For Cd2SiGeP4 (I-4), the formation energy depends on the share of P replaced by As. Runs with PBEsol in the unnamed code find the share of P replaced by As that gives -0.13 eV/atom, within 0.01 eV/atom. The available settings are 0, 25, 50, 75 and 100 %. No other setting can be run.

First run at 100 %. Result: -0.08 eV/atom. The first run used a setting at one end of the range. Its value was too high. Only settings on one side remain. The next run uses 75 %. It gives -0.09 eV/atom. The value moved toward the target but did not reach it. So the run at 50 % goes further. It gives -0.11 eV/atom. A straight line through the last two runs reaches the target at about 25 %. The nearest available setting is 25 %. It gives -0.13 eV/atom. This matches -0.13 eV/atom within the tolerance. The search stops after four runs.